Among 12 crystals of space group Pm-3n, we seek a density of 19.0 g/cm³, within 0.4 g/cm³. Each trial is one r2SCAN calculation in VASP 6.6.1.

Known beforehand is the mean atomic mass of every candidate:

| candidate | mean atomic mass (u) |
|---|---|
| Al | 27 |
| Ru | 101 |
| K | 39 |
| Ge | 73 |
| W | 184 |
| Ca3Ti | 42 |
| Sb | 122 |
| Ag | 108 |
| Rb | 85 |
| HfAs3 | 101 |
| Cr | 52 |
| S | 32 |

Earlier results for crystals of space group Pm-3n show that a higher mean atomic mass mostly goes with a higher density. This guides the choice.

Candidate 1 is HfAs3, which gives 9.0 g/cm³. The result is below the target, so we move to a higher mean atomic mass and take W, at 184 u. Result: 18.9 g/cm³. This crystal meets the tolerance and ends the search.